### Matching a chosen volume per atom within crystals that contain niobium

Which of 11 crystals that contain niobium has a volume per atom of 17.64 Å³, to within 0.60 Å³? The volume per atom is calculated with r2SCAN+rVV10 in VASP, one candidate at a time. The table lists the mean atomic mass of each candidate, which is already known.

```
candidate,structure,mean atomic mass (u)
Nb2V2MoC5,R-3m,44
TiNb3N4,R-3m,48
NbInF8,Amm2,36
K2TaNbO6,C2,45
LiNbSe3,P4mm,67
NbReTe3S,P3m1,116
NbW3Se8,Pmm2,106
TaNbRu2,P4/mmm,119
TiNb,WC type,70
Zr2Ti4NbN7,R-3m,40
NbMoS4,P-6m2,53
```

In earlier results for crystals that contain niobium, the volume per atom was mostly larger where the mean atomic mass was higher. This rule, limited to crystals that contain niobium, informs the selection.

Starting with NbReTe3S, the result is 24.30 Å³. That is too high, so next comes a crystal with a lower mean atomic mass: TiNb, at 70 u. It gives 17.73 Å³. Having found the crystal that meets the target, the search stops after two runs.